Which biaxial strain in the (0001) plane gives Ge3N4 (P6_3/m) a volume per atom of 11.724 Å³ within 0.030 Å³? Calculations with PBEsol in the unnamed plane-wave code answer this. Runs are restricted to -3.6, -2.4, -1.2 and 0 %, with no intermediate settings possible.

We start at 0 % and obtain 12.385 Å³.

The current value is too high. It is known that stretching a crystal usually gives it more volume. Accordingly, -2.4 % comes next and yields 11.947 Å³.

A straight line through the last two results puts the target near -3.6 %. We run the nearest available setting, -3.6 %, and get 11.743 Å³.

That matches the target of 11.724 Å³ within the tolerance, and the search stops here.